### The elastic constant C11 of crystals that contain tellurium and the choice of one crystal to match a target

We searched among 8 crystals that contain tellurium for one with an elastic constant C11 of 44 GPa, within 2 GPa, calculating the elastic constant C11 of one candidate at a time with LDA in CP2K 2026.2.

From earlier calculations, the volume per atom was available for all candidates, as shown here.

| candidate | structure | volume per atom (Å³) |
|---|---|---|
| GaTe | rock salt | 24.1 |
| ScAsTe2Se | R3m | 25.2 |
| Hg2TeSe | R3m | 31.0 |
| Al4TeSeS2 | P3m1 | 23.8 |
| YTe | rock salt | 27.4 |
| BiSbTe2S | R3m | 29.3 |
| In2TeSe | R3m | 31.1 |
| Tl2Te5 | I4/m | 33.3 |

For crystals that contain tellurium, earlier results indicated that a larger volume per atom mostly went with a lower elastic constant C11. We used this to choose among the candidates.

We began with Al4TeSeS2 and obtained 101 GPa. Since the last result was too high, a candidate with a larger volume per atom was taken. For BiSbTe2S (29.3 Å³), 93 GPa was obtained. The last value exceeded the target, so In2TeSe, with its larger volume per atom of 31.1 Å³, was calculated next, giving 65 GPa. According to a straight line through the two latest points, the target corresponded to a volume per atom near 32.5 Å³. We chose Tl2Te5, whose volume per atom of 33.3 Å³ came closest, and obtained 45 GPa. This crystal fell within the tolerance, so the search was complete after four runs.